I tried to identify which of 9 crystals that contain gallium has a maximum zone-centre phonon frequency without LO shift matching 663.5 cm⁻¹ within 20.0 cm⁻¹. For this I ran r2SCAN calculations in VASP, one candidate at a time.

The following table shows the bulk modulus of the candidates, as known from earlier calculations.

\begin{tabular}{lr}
\hline
candidate & bulk modulus (GPa) \\
\hline
SrGa2 (P6/mmm) & 48 \\
GaAgO2 (R-3m) & 161 \\
GaInAs2 (P-4m2) & 65 \\
Ga2Ru (Fddd) & 181 \\
YGaN2 (P3m1) & 135 \\
GaAgSe2 (I-42d) & 58 \\
Ga2InAs3 (P3m1) & 65 \\
GaB2PN2 (P3m1) & 213 \\
GaBAs2 (P-4m2) & 100 \\
\hline
\end{tabular}

Since earlier results for crystals that contain gallium show that a higher bulk modulus mostly means a higher maximum zone-centre phonon frequency without LO shift, I used the bulk modulus to decide where to look next.

I started with GaInAs2, which gave 249.2 cm⁻¹.

The value was too low. I therefore picked GaAgO2, with a higher bulk modulus of 161 GPa, and got 668.2 cm⁻¹.

That meets the target of 663.5 cm⁻¹ within the tolerance, so this is the crystal I wanted, found after two runs.